Biaxial strain in the (001) plane and the volume per atom of SiGeN2O (Cm)

For SiGeN2O (Cm), we look for the biaxial strain in the (001) plane at which the volume per atom equals 12.848 Å³ within a tolerance of 0.030 Å³. The answer is found by running PBE calculations in VASP at several settings. The settings available for runs are -2.25, -1.5, -0.75 and 0 %, and each run uses exactly one of them.

A first calculation at -0.75 % returns 12.915 Å³. The result up to here was too high. Given that stretching a crystal usually gives it more volume, the appropriate next setting was -2.25 %, and it gave 12.566 Å³.

Since the target falls between the values obtained at -2.25 % and -0.75 %, a run is made at -1.5 %, which lies between those settings. It gives 12.741 Å³. Between the neighbouring settings -1.5 % and -0.75 % the result passes the target of 12.848 Å³, but neither of them lands within the tolerance, and no setting satisfies the search. The nearest result belongs to -0.75 %, with 12.915 Å³. Interpolating linearly between the two gives an estimate of about -1.04 %.